Which of 12 crystals that contain cadmium has a band gap of 3.18 eV, within 0.09 eV? We calculate the band gap for one candidate at a time, with HSE06@PBE in GPAW. PBE provides the relaxed structures. The calculations here start from them. Each candidate comes with a known mean atomic mass, listed below.

```
candidate	structure	mean atomic mass (u)
Zn3CdTe2S2	P-4m2	78.48
Cd5Te3Se2	Cm	110.28
CdSO4	Pmn2_1	34.74
Mg2Cd2P2BrCl	C2	56.34
BaCdSn2O6	R3	58.32
Zn3CdTe4	Amm2	102.37
In2CdSe4	I-42m	93.99
HgCdTe2	P1	142.05
Cd3HgSe2S2	Pmm2	94.99
Cd4B3SbO10	Cm	42.43
Mg3Zn4CdS8	Pm	43.96
Zn2Cd2SeS3	P3m1	66.34
```

Among crystals that contain cadmium, a higher mean atomic mass mostly goes with a smaller band gap, as earlier results show. This guides our next pick.

1. BaCdSn2O6 goes first. It gives 2.65 eV.
2. We need a higher value, so we move to a lower mean atomic mass. Mg3Zn4CdS8 has 43.96 u and gives 3.23 eV.

This crystal meets the target. No further calculation is needed.